Goal: find the biaxial strain in the (001) plane that gives ScAl4InN6 (Cm) a volume per atom of 11.97 Å³, to within 0.04 Å³. Method: PBE in VASP. The available settings are -3, -1.5, 0, +1.5 and +3 %. No other values can be run.

We start at −3 %. The result is 11.51 Å³. We try 0 % next, because the value is too low and stretching a crystal usually gives it more volume. The run gives 11.97 Å³. This is within the tolerance. The search ends after two runs.